We determine the biaxial strain in the (001) plane at which the volume per atom of Fe2NiPt (Pmmm) reaches 12.518 Å³ to within 0.030 Å³, using PBEsol calculations in VASP 6.6.1. The search is restricted to the discrete settings 0, +1, +2 and +3 %.

An initial run at +3 % yields 12.696 Å³.

The result to date is too high. It is established that stretching a crystal usually gives it more volume, so the search continues with +2 %, for which a value of 12.512 Å³ is obtained. Agreement with 12.518 Å³ is thus achieved within the tolerance, concluding the search after two runs.